What biaxial strain in the (0001) plane brings the minimum direct gap of YAlN2 (P3m1) to 2.203 eV, within 0.030 eV? This was settled by calculations with PBEsol, using Quantum ESPRESSO. Only -2, -1, 0, +1 and +2 % are available as settings for these runs.

The first run, at 0 %, gave 2.397 eV. Too high a value was obtained, and one run does not show which way to go. A second run at +2 % gave 2.004 eV.

A straight line through the last two results gives about +1.0 % for the target. The nearest available setting is +1 %, which gave 2.202 eV. The tolerance is met by this value, so the search was concluded.